The question was which of 13 crystals that contain magnesium would reach a band gap of 1.475 eV, to within 0.090 eV. To answer it, the band gap was calculated for one candidate after another with PBE, using VASP.

The table below lists the mean nearest-neighbour distance of each candidate, taken from earlier calculations.

| candidate | structure | mean nearest-neighbour distance (Å) |
|---|---|---|
| Mg6Te5Se | P31m | 2.7268 |
| MgSnO2 | R3m | 2.1047 |
| MgTl2As2 | R-3m | 2.8523 |
| MgSnO3 | cubic perovskite | 2.1795 |
| MgZn5Sn2Te8 | P3m1 | 2.7407 |
| MgSiO3 | Pnma | 1.8523 |
| LaMg2 | Cmcm | 3.3380 |
| MgTiCu2O4 | C2/m | 1.8889 |
| MgRuP2 | R3m | 2.3178 |
| MgMn2O4 | Cmcm | 1.9465 |
| Mg2AgAu | Heusler | 2.8669 |
| Mg4MnO5 | R-3m | 2.1373 |
| MgCd | P3m1 | 3.0724 |

Since earlier results for crystals that contain magnesium mostly paired a larger mean nearest-neighbour distance with a smaller band gap, this was used to decide which candidate to try.

I started with MgMn2O4, which gave 0.313 eV. The value was too low. The next candidate therefore had a smaller mean nearest-neighbour distance: MgSiO3, with 1.8523 Å, which gave 5.443 eV. From a straight line through the last two results, the target corresponded to a mean nearest-neighbour distance of about 1.9252 Å. Among the candidates left, MgTiCu2O4 was nearest at 1.8889 Å. Its result was 0.899 eV. After three runs, the search ended without a match. Based on the results so far and the rule that guided the search, the wanted crystal should have had a mean nearest-neighbour distance between 1.8523 Å and 1.8889 Å, but none of the untried candidates fell in that range. The closest result was that of MgTiCu2O4, at 0.899 eV.